PET-OMat-S calculations in UPET are used to identify, among 14 crystals that contain aluminium, a crystal whose Young's modulus equals 175 GPa within 8 GPa. One candidate is calculated at a time.

Below, the candidates are given with the formation energy known from earlier calculations.

```
candidate	structure	formation energy (eV/atom)
AlFeCo2	Cmmm	-0.34
Al3Cu2Ag	P4/mmm	-0.12
Al2Ga2InP5	I-4m2	-0.45
Al3P2N	Imm2	-0.74
Al3FeNi3Cu	P4mm	-0.43
Lu6AlGaC2	P4/mmm	-0.54
Ti2Al3RhRu4	P4mm	-0.78
Al2GaTe3	C2/m	-0.24
Al2SbAs	Pca2_1	-0.30
TaAlW2Mo4	R-3m	-0.07
Mn4Al5Ni	P4/mmm	-0.37
AlGa2In3Sb6	P3m1	-0.11
Sc5Al3N8	C2/m	-1.62
Al3Ga2Sb2As3	R3m	-0.26
```

Candidates are selected on the basis that, for crystals that contain aluminium, earlier results mostly link a higher formation energy with a lower Young's modulus.

Al3Cu2Ag is calculated first and gives 69 GPa. As the result is too low, Lu6AlGaC2 is calculated next, its formation energy of -0.54 eV/atom being lower. It yields 174 GPa. The target of 175 GPa is thus met by this crystal, and no further candidates were examined.